Among 10 crystals of space group I-4m2, one was sought with a formation energy of −0.610 eV/atom, within 0.080 eV/atom. The LDA calculations, run in Quantum ESPRESSO 7.5, took one candidate at a time.

Earlier calculations had already given the mean nearest-neighbour distance of each candidate, as listed below.

```
candidate,mean nearest-neighbour distance (Å)
CaMoSe2Cl,2.5175
Al2InAsN2,2.0592
CaMoS2Cl,2.4308
TaAl2Ni,2.6461
ZnHg6S7,2.4762
NbGeO4,1.9641
Hf2SiSnO8,1.8261
Ga3As2P,2.3870
CaMoTe2Cl,2.6171
GaSi,2.5488
```

The choice of candidates drew on a pattern seen earlier in crystals of space group I-4m2: where the mean nearest-neighbour distance was larger, the formation energy was mostly higher as well.

First came CaMoS2Cl, and its formation energy turned out to be −1.230 eV/atom.

That was too low, so the next candidate had a larger mean nearest-neighbour distance: CaMoTe2Cl, with 2.6171 Å. It gave −0.633 eV/atom.

The match was close enough to −0.610 eV/atom, and the search among the crystals ended with this one.